# Which pressure brings the density of Ge4Te3Se (C2/m) to its target value

At what pressure does the density of Ge4Te3Se (C2/m) come to 6.63 g/cm³, within 0.04 g/cm³? To answer this, we ran calculations with LDA in CP2K at a sequence of settings. The set of settings we were able to run comprises 0, 2, 4 and 8 GPa and nothing else.

Our starting point was 0 GPa, where the calculation gave 6.42 g/cm³. The value obtained so far was too low, and since pressure raises the density, the search moved to 2 GPa, which gave 6.62 g/cm³. The result matches the target of 6.63 g/cm³ within the tolerance, and with two runs made the search was finished.